Using LDA in SIESTA, I search for the share of O replaced by N at which the maximum gap near the Fermi level of MgZnO2 (Cm) equals 1.89 eV, within 0.05 eV. All structures come from an earlier relaxation with PBE. The settings at which I am able to carry out runs are 0, 5.56, 8.33 and 16.67 %.

At 16.67 % the calculation gives 0.80 eV. Since I began at an extreme setting and the value was too low, every remaining candidate lies on one side of it. I therefore move to 5.56 % and obtain 1.33 eV. I am moving the right way but have not arrived yet. The next run, at 0 %, gives 1.86 eV. With this I have reached 1.89 eV within the tolerance, after three runs in all.